Search log for Mg2Ge (antifluorite): which thickness of a film with (111) faces gives a band gap of 0.456 eV, with a tolerance of 0.010 eV? Each point is a PBEsol calculation in GPAW. Available settings for the runs: 3.7, 7.3, 11 and 14.7 Å, and no others.

Starting point 3.7 Å yields 0.644 eV. With the starting run at the edge of the range and its value too high, all remaining candidates lie on one side. Result for 7.3 Å: 0.643 eV. Right direction, too short a step. Moving on to 11 Å gives 0.460 eV. Close enough to 0.456 eV. Done after three runs.